Target effective electron mass among crystals that contain aluminium

The aim is to find a crystal among 15 crystals that contain aluminium whose effective electron mass is 0.33 mₑ, accurate to 0.02 mₑ. Candidates are run one at a time with PBEsol+D3 in SIESTA. Earlier calculations give the following minimum direct gaps for the candidates.

| candidate | minimum direct gap (eV) |
|---|---|
| AlN (wurtzite) | 4.3 |
| Al2SbP (P3m1) | 0.3 |
| Al2SeS (P6_3mc) | 2.2 |
| AlIn2BN4 (I-4) | 1.6 |
| AlN (NiAs type) | 5.2 |
| AlGa2As3 (P3m1) | 0.9 |
| AlInAs2 (R3m) | 0.7 |
| Mg2AlCuSe4 (I-42m) | 1.6 |
| AlIn2Cu3O6 (C2/m) | 1.2 |
| AlIn2N3 (P3m1) | 0.4 |
| Al2InSb3 (P3m1) | 0.8 |
| Al3SbAsP (P3m1) | 0.7 |
| AlAs (wurtzite) | 1.8 |
| Al4Sb3As (I-42m) | 1.1 |
| Al2InP3 (P3m1) | 2.0 |

In earlier work on crystals that contain aluminium, the effective electron mass has generally been larger where the minimum direct gap is larger, so we pick candidates with that in mind.

The search begins with Al4Sb3As, giving 0.20 mₑ. Since the value is too low, a crystal with a larger minimum direct gap comes next. That is Al2InP3, at 2.0 eV, and it yields 0.33 mₑ. This crystal is the one sought, which ends the search after two runs.